Calculations with r2SCAN in VASP were used to find, among 13 crystals of space group P4/mmm that contain rhodium, one whose formation energy is −0.1234 eV/atom, within 0.0300 eV/atom. One candidate was calculated at a time. The table below gives the mean nearest-neighbour distance for each candidate, as obtained in earlier calculations.

\begin{tabular}{lr}
\hline
candidate & mean nearest-neighbour distance (Å) \\
\hline
TaRh & 2.786 \\
Al2CoRh & 2.496 \\
RhW & 2.729 \\
TaRh6W & 2.705 \\
TaCo2Rh & 2.613 \\
PtRhMo6 & 2.778 \\
Ti2Al2RhRu3 & 2.586 \\
In6Rh & 2.902 \\
Al4CoPtRh2 & 2.544 \\
Al3Ni2Rh & 2.503 \\
Al2NiRh & 2.516 \\
In2Rh & 2.747 \\
Al4CuRh & 2.525 \\
\hline
\end{tabular}

Among crystals of space group P4/mmm that contain rhodium, earlier results indicate that the formation energy is mostly higher where the mean nearest-neighbour distance is larger. This served as a guide in the search.

The search was started with Al2NiRh, which gave −0.9081 eV/atom. Too low, so the search moved to a larger mean nearest-neighbour distance, choosing TaRh at 2.786 Å. It gave −0.4944 eV/atom. To bring the result up, In6Rh was taken next, as its mean nearest-neighbour distance of 2.902 Å is larger. It gave −0.1415 eV/atom. With this value the target of −0.1234 eV/atom is reached within the tolerance, and this crystal was taken as the answer after three runs.